Searching over the share of Mn replaced by V for a wanted mean nearest-neighbour distance of Mn2InB2 (Cmmm)

The task is to find the share of Mn replaced by V at which Mn2InB2 (Cmmm) has a mean nearest-neighbour distance of 2.0689 Å. A deviation of 0.0010 Å is allowed. Each run uses PBEsol in GPAW. Settings in between cannot be run. The allowed settings are 0, 25, 50 and 100 %.

The first run is at 100 %. It gives 2.0894 Å.
The first run was made at an extreme setting. Its result was too high. That leaves only the settings on one side. The next choice is 50 %, which gives 2.0751 Å.
A linear estimate from the last two runs points to about 28 %. We take the nearest setting, 25 %. The result is 2.0684 Å.
The tolerance is met. The search took three runs in total.